**Finding the biaxial strain in the (001) plane that gives InPS4 (I-4) the wanted in-plane stress**

For InPS4 (I-4), we search for the biaxial strain in the (001) plane that gives an in-plane stress of 0.18 GPa within 0.03 GPa, calculating each setting with PBE in VASP. Keep in mind that calculations are available only at -2, -1, +1 and +2 %, so the answer has to be one of these settings.

The first run, at +2 %, gives 0.32 GPa. So far the result is too high. Recall that more stretching needs more tensile stress. Following that, we try +1 % next and obtain 0.17 GPa. That is within the tolerance, which ends the search after two runs. The exact target of 0.18 GPa would lie at about +1.07 %, according to an interpolation between the runs.